For SiGe4Sn3 (P3m1), the share of Ge replaced by C is adjusted until the calculated mean nearest-neighbour distance lies within 0.03 Å of 2.43 Å. All runs use PBEsol in VASP 6.6.1. Runs can be performed at 0, 25, 50, 75 and 100 %, and at no other setting.

Starting at 100 %, the result is 1.99 Å. With 50 %, the next run gives 2.20 Å. This setting was chosen because the first run, made at the outermost available setting, gave a value below the target, which leaves settings on one side only. The last step moved in the right direction but not far enough, so the next run is at 25 %, further on. It gives 2.41 Å. The deviation from 2.43 Å is within the tolerance. The search is complete after three runs.